For Sb (Pm-3m), the pressure is varied until the Fermi velocity equals 16.206 ×10⁵ m/s within 0.030 ×10⁵ m/s. All runs use PBE in Elk 10.4.9. A separate r2SCAN relaxation preceded these calculations. The available settings are limited to 0, 2, 4, 6 and 8 GPa.

First, 0 GPa is tried, giving 15.976 ×10⁵ m/s. The result from the first run, made at one end of the settings, is too low. The search is thus confined to one side, and 4 GPa follows. The value obtained is 16.369 ×10⁵ m/s. A linear estimate from the last two runs puts the target near 2.3 GPa. The closest setting available is 2 GPa, which gives 16.201 ×10⁵ m/s. With this, the target of 16.206 ×10⁵ m/s is matched within the tolerance. The search ends here.